## The volume per atom of TaC (rock salt) as a function of pressure

We want to find the pressure at which TaC (rock salt) has a volume per atom of 10.61 Å³, to within 0.02 Å³. The calculations use LDA in GPAW. Calculations can be done at 0, 4, 8, 12 and 16 GPa and at no other settings.

At 0 GPa, the first result is 10.73 Å³. The current value is too high. From physics, pressure lowers the volume per atom, so the search moves on to 8 GPa. The result is 10.50 Å³. Drawing a straight line through the last two results, we expect the target at about 4.2 GPa. At 4 GPa, the nearest setting we can use, the result is 10.61 Å³. That is within the tolerance, so the search ends here after three runs.